# Zr3NbC4 (R-3m): setting the density by changing the strain along [1-100] under uniaxial stress

This search looks for the strain along [1-100] under uniaxial stress at which the density of Zr3NbC4 (R-3m) comes to 6.743 g/cm³, within 0.006 g/cm³. Each run uses SevenNet-0 in SevenNet. Only the values -1.2, 0, +1.2 and +2.4 % can be sampled in the calculations.

A first run at 0 % yields 6.776 g/cm³. The last value was too high. It is known that stretching a crystal usually lowers its density. This points to +2.4 % as the next setting. The run gave 6.702 g/cm³. From a straight line through the last two points, the target lies at about +1.1 %. The run at +1.2 % gives 6.739 g/cm³. The value is within the tolerance. No further runs are needed. The search took three runs.